Using SevenNet-0 in SevenNet 0.13.0, we determined the biaxial strain in the (001) plane required for the volume per atom of MnFe3Ni12 (P4/mmm) to equal 11.05 Å³ within 0.01 Å³. Runs are available at -1.6, -0.8, 0, +0.8 and +1.6 % and at no other settings.

The first calculation, at +1.6 %, gave 11.20 Å³.

The current result was too high, and given that stretching a crystal usually gives it more volume, the appropriate next setting was 0 %. This run returned 11.10 Å³.

The last two results, joined by a straight line, point to about −0.80 %. A calculation at the nearest available setting, −0.8 %, gave 11.04 Å³.

With this value inside the tolerance, the search was concluded.